For LaSb (rock salt), the pressure is sought that yields a mean nearest-neighbour distance of 3.197 Å, with a tolerance of 0.002 Å. Answers are obtained from AM05 calculations carried out with SIESTA. Runs could be performed exclusively at 0, 0.5, 1 and 2 GPa, and no intermediate settings were considered.

The search starts at 1 GPa and returns 3.216 Å.

The current value is too high. As pressure usually brings the atoms closer together, the appropriate next setting is 2 GPa, for which the calculation returned 3.197 Å. This value lies within the tolerance, and the search therefore ends after two runs.